## Which strain along [11-20] under uniaxial stress gives the target uniaxial stress in In2S3 (R-3c)

The question is what strain along [11-20] under uniaxial stress brings the uniaxial stress of In2S3 (R-3c) to −0.78 GPa, give or take 0.08 GPa. It is settled by r2SCAN calculations in VASP 6.6.1. The choice is restricted to -1, -0.5, +0.5 and +1 %.

The search begins at +0.5 %, which gives 0.42 GPa. The value so far is too high. Since more stretching needs more tensile stress, the next setting is −0.5 %, on the side this points to. It gives −0.41 GPa.

A straight line through the last two runs reaches the target at about −0.95 %. The nearest available setting, −1 %, gives −0.83 GPa. The result is within the tolerance. The search is complete after three runs.

Summary of every run, earliest first.

| strain (%) | uniaxial stress (GPa) |
|---|---|
| 0.5 | 0.42 |
| −0.5 | −0.41 |
| −1 | −0.83 |